To find which of 8 crystals of space group P-3m1 came to a Fermi velocity of 3.680 ×10⁵ m/s, within 0.100 ×10⁵ m/s, candidates were calculated singly in Elk 10.4.9 with PBEsol. The crystal structures had been relaxed with PBE before these calculations.

The mean atomic mass was already known for each candidate and is listed below.

```
candidate  mean atomic mass (u)
ZrTaN2                    75.05
HfTaN2                    96.86
ZrMoN2                    53.80
TiTaN2                    64.21
TaNbN2                    75.47
TaMoN2                    76.23
TaCrN2                    65.24
WMoN2                     76.95
```

The search was guided by a trend seen earlier for crystals of space group P-3m1: where the mean atomic mass was higher, the Fermi velocity was mostly higher as well.

1. The calculation for HfTaN2, the starting candidate, gave 4.811 ×10⁵ m/s.
2. A candidate with a lower mean atomic mass was needed because the result was too high. TaMoN2, with 76.23 u, gave 6.090 ×10⁵ m/s.
3. TaMoN2 went against the expected trend, moving away from the target, which showed that more than the mean atomic mass mattered. Since the value exceeded the target, the next candidate was ZrMoN2, with a lower mean atomic mass of 53.80 u. Its result was 3.503 ×10⁵ m/s.
4. Too low. The search moved to a higher mean atomic mass and chose TaCrN2, at 65.24 u, which gave 3.662 ×10⁵ m/s.

With this result the crystal sought was found, and no further candidates were calculated.